PET-OMat-S calculations in UPET, done one candidate at a time, are used to find which of 14 crystals of space group C222 has a density within 0.100 g/cm³ of 4.471 g/cm³.

For all candidates, the mean atomic mass is known in advance:

```
candidate     mean atomic mass (u)
Hf2GeO6                         58
HfV2MoO8                        42
Ti2TaAl6                        49
GaGe2Sb3Se8                     87
Ga6P5N                          49
Sc2NbVGa4Sb4                    83
Al3As2P                         44
Ti2MoSi6                        40
Ga2InN3                         49
HfNbGe2O8                       45
Si8GeSnC10                      27
ZrHfMo2O8                       49
Zr3TiO8                         37
CdNiBi8                        184
```

The choice is guided by earlier results for crystals of space group C222, in which a higher mean atomic mass mostly goes with a higher density.

The first candidate is Ga2InN3, and its density comes out as 6.257 g/cm³. The result lies above the target, so we pick Si8GeSnC10, whose mean atomic mass of 27 u is lower. Its result is 3.991 g/cm³. From a straight line through the two most recent results, the target corresponds to a mean atomic mass of about 32 u. The closest remaining crystal is Zr3TiO8 (37 u), with a result of 4.486 g/cm³. That is within the tolerance, so the search ends with this crystal.